Choosing from crystals of four elements by effective electron mass

Which of 11 crystals of four elements has an effective electron mass of 0.301 mₑ, within 0.020 mₑ? I calculated the effective electron mass for one candidate at a time, using GLLB-SC in GPAW 26.7.0. The geometries come from a prior relaxation with PBE. The minimum direct gap for each candidate, from earlier calculations:

```
candidate   structure  minimum direct gap (eV)
CdPbTeSe         Pmm2                    2.000
Ge2SnTeSe2       P3m1                    0.761
CaZnCdS3         P3m1                    2.889
MgZnSeS          Pmm2                    3.590
YAl4BN6          P3m1                    4.272
MgZn2CdS4        P3m1                    2.974
BaSrMg4Bi4      P-3m1                    1.317
Zn4Te2SeS          Pm                    0.887
MgPb2SeS2        Imm2                    1.968
ZrTi2GeO8          P2                    4.943
Li2TaAsO6          R3                    5.134
```

Among crystals of four elements, a larger minimum direct gap has mostly gone with a larger effective electron mass in earlier results. That guided the choice here.

For MgPb2SeS2, the first candidate, the result is 0.273 mₑ. Since the value is too low, the next choice is CdPbTeSe, whose minimum direct gap is larger at 2.000 eV. The result is 0.304 mₑ. This is the crystal I was looking for, so the search ends here.